Screening films that contain oxygen by ionisation energy

Among 11 films that contain oxygen, you look for an ionisation energy of 5.59 eV, with a tolerance of 0.09 eV. The calculations run one by one in SIESTA 5.4.2 with revPBE.

For each candidate we already know the mean nearest-neighbour distance from previous calculations, as the table shows.

<table>
<tr><th>candidate</th><th>crystal structure</th><th>film</th><th>mean nearest-neighbour distance (Å)</th></tr>
<tr><td>YTaO4(100)</td><td>I-4m2</td><td>4.0 Å</td><td>1.9726</td></tr>
<tr><td>Ta2O5(010)</td><td>Pmmn</td><td>19.7 Å</td><td>1.9170</td></tr>
<tr><td>In2O3(0001)</td><td>R-3c</td><td>4.9 Å</td><td>2.0808</td></tr>
<tr><td>TiSnO4(010)</td><td>–</td><td>10 Å, O at the surface</td><td>1.9921</td></tr>
<tr><td>HfO2(001)</td><td>rutile</td><td>4.8 Å</td><td>2.0110</td></tr>
<tr><td>NaBiO2(001)</td><td>C2/c</td><td>4.8 Å</td><td>2.2023</td></tr>
<tr><td>TiO2(001)</td><td>C2/m</td><td>12.5 Å</td><td>1.8723</td></tr>
<tr><td>Nb2O5(100)</td><td>C2/m</td><td>12.9 Å</td><td>1.8733</td></tr>
<tr><td>Ag6SeO2(111)</td><td>–</td><td>8 Å, Se at the surface</td><td>2.1847</td></tr>
<tr><td>Ag2O(111)</td><td>–</td><td>8 Å, O at the surface</td><td>2.1146</td></tr>
<tr><td>Ag6SO2(111)</td><td>–</td><td>8 Å, S at the surface</td><td>2.1680</td></tr>
</table>

Past results for films that contain oxygen guide the search. In these crystals a larger mean nearest-neighbour distance mostly means a lower ionisation energy.

The first candidate is TiSnO4(010), and its ionisation energy comes out as 6.98 eV. Since the value exceeds the target, Ag6SeO2(111) comes next, with a larger mean nearest-neighbour distance of 2.1847 Å. It gives 5.24 eV. Joining the last two results by a straight line, you expect the target at a mean nearest-neighbour distance of about 2.1460 Å. You pick Ag6SO2(111), at 2.1680 Å, and get 5.39 eV. Since the value falls short of the target, Ag2O(111) comes next, with a smaller mean nearest-neighbour distance of 2.1146 Å. It gives 5.22 eV. Ag2O(111) goes against the rule of thumb and takes the value further from the target. Clearly the mean nearest-neighbour distance alone does not decide, and you carry on. To raise the value, you take In2O3(0001), with a smaller mean nearest-neighbour distance (2.0808 Å), and obtain 5.62 eV. That matches the target of 5.59 eV, and the search ends after five runs.